This search concerns 13 crystals of space group P1, of which one with a formation energy within 0.08 eV/atom of -0.78 eV/atom is to be found. Each candidate is evaluated separately in GPAW 26.7.0 with PBEsol. For each candidate, the volume per atom has been obtained in earlier calculations. These values are listed here.

| candidate | volume per atom (Å³) |
|---|---|
| Cd2Ge2Bi2AsP | 28.19 |
| ZnCu2GeTe3Se | 25.20 |
| AlGa2In3As6 | 25.39 |
| GeSnSb2Te5 | 30.93 |
| AlGaInAs3 | 24.54 |
| Na8TiSiO8 | 13.46 |
| ZnHgSnSe3S | 26.03 |
| Ge2SnTe3 | 27.63 |
| TiSiGe2N4O2 | 14.11 |
| Zn4Te2SeS | 24.10 |
| ZnHgSnSeS3 | 24.52 |
| Li2AlGaTeSe3 | 24.64 |
| ZrTi2Si3O12 | 16.24 |

Earlier results for crystals of space group P1 show that those with a larger volume per atom mostly have a higher formation energy. This is used to guide the choice of candidates.

The search begins with ZnHgSnSeS3, giving -0.43 eV/atom. To bring the value down, the search moved to a smaller volume per atom: ZrTi2Si3O12, with 16.24 Å³, gave -2.91 eV/atom. A straight line through the last two results put the target at a volume per atom of about 23.35 Å³. Of the remaining candidates, Zn4Te2SeS came nearest (24.10 Å³) and gave -0.53 eV/atom. The range from 16.24 Å³ to 24.10 Å³ is indicated for the volume per atom of the wanted crystal by the results so far and by the rule used to guide the search. No untried candidate is found in that range, so the search is closed without a result. The closest value obtained was that of Zn4Te2SeS, -0.53 eV/atom.